# Search over pressure for a chosen minimum direct gap of KCl (rock salt)

r2SCAN calculations in VASP are used to find the pressure at which KCl (rock salt) has a minimum direct gap of 6.281 eV, to within 0.030 eV. The available settings are 0, 1, 2, 3 and 4 GPa, and no runs can be made at other values.

First run at 0 GPa: 5.836 eV. First run at an extreme setting: the value is too low. All remaining settings lie on one side of it. Next is 2 GPa, with a result of 6.149 eV. A straight line through the last two runs reaches the target at about 2.8 GPa. Nearest available setting: 3 GPa, giving 6.279 eV. This meets the target within the tolerance, and no further runs are needed.

All runs described above are listed below in the order in which they were made.

```
pressure (GPa)  minimum direct gap (eV)
0                                 5.836
2                                 6.149
3                                 6.279
```